Find the strain along [010] under uniaxial stress at which TiSi2 (Cmcm) has a transverse strain of 0.31 %, within 0.03 %. The runs use PBE in VASP. Runs are possible only at -2, -1, +1 and +2 %.

We begin at +2 % and obtain -0.31 %. So far the result is too low, and a crystal that is stretched in one direction usually shrinks across it. This points to +1 %, which gives -0.16 %.

By a straight line through the last two runs, the target lies at about -2.1 %. Running -2 %, the closest available, yields 0.33 %. This is within the tolerance, and the search stops here, after three runs.